Calculations with PW91 in SIESTA are used to determine the pressure at which CuSbF4 (Cmmm) reaches a lattice parameter b of 6.7156 Å, allowing a deviation of 0.0200 Å. Calculations are available only at 0, 2, 4, 6 and 8 GPa, so the answer can be given only in terms of these settings.

The first setting tried is 0 GPa, which gives 6.9746 Å. The present value is too high. Given that pressure usually shortens the lattice parameters, the appropriate step is towards 2 GPa, and the run at that setting returned 6.8216 Å. Drawing a straight line through the two most recent runs places the target at roughly 3.4 GPa, so the next run is made at the nearest available setting, 4 GPa, and gives 6.7102 Å. This lies within the tolerance of the target, and the search therefore ends here.